Goal: find the biaxial strain in the (0001) plane that brings the maximum zone-centre phonon frequency without LO shift of SnS2 (CdI2 type) to 330.8 cm⁻¹, give or take 0.8 cm⁻¹. Method: PBE+D3(BJ), code: GPAW 26.7.0. Only -1, -0.5, 0, +0.5 and +1 % are available as settings for a run.

At 0 % the result is 335.0 cm⁻¹.

Above target. To learn which way the value moves, we run at -0.5 % as well and obtain 338.7 cm⁻¹.

A straight line through the last two runs reaches the target at about +0.57 %. The nearest setting we can use is +0.5 %, and it gives 331.2 cm⁻¹.

That meets the target of 330.8 cm⁻¹ within the tolerance, so no further runs are needed.